The task is to find a maximum zone-centre phonon frequency without LO shift of 215 cm⁻¹, within 20 cm⁻¹, among 11 crystals of space group C2/m. Candidates are calculated one at a time using SevenNet-0+D3(BJ) in SevenNet.

For each candidate, the mean nearest-neighbour distance is known from earlier calculations and is shown below.

<table>
<tr><th>candidate</th><th>mean nearest-neighbour distance (Å)</th></tr>
<tr><td>MgZnCl4</td><td>2.468</td></tr>
<tr><td>ScAlGa2O6</td><td>1.864</td></tr>
<tr><td>ScInCu2O4</td><td>1.919</td></tr>
<tr><td>ScAlCu2O4</td><td>1.880</td></tr>
<tr><td>LuAl2GaO6</td><td>1.850</td></tr>
<tr><td>InSe</td><td>2.664</td></tr>
<tr><td>La2ScAlO6</td><td>2.026</td></tr>
<tr><td>HfTi2SiO8</td><td>1.869</td></tr>
<tr><td>La4GaAgO8</td><td>2.125</td></tr>
<tr><td>ScGaCu2O4</td><td>1.894</td></tr>
<tr><td>BaZr2O5</td><td>2.118</td></tr>
</table>

The choice is guided by earlier results for crystals of space group C2/m: where the mean nearest-neighbour distance is larger, the maximum zone-centre phonon frequency without LO shift is mostly lower. First, BaZr2O5: the result is 772 cm⁻¹. This is too high, so the next candidate has a larger mean nearest-neighbour distance: MgZnCl4, with 2.468 Å. It gives 277 cm⁻¹. To bring the value down, the next candidate has a larger mean nearest-neighbour distance. This is InSe at 2.664 Å, giving 219 cm⁻¹. This is within the tolerance, so this crystal is the one sought.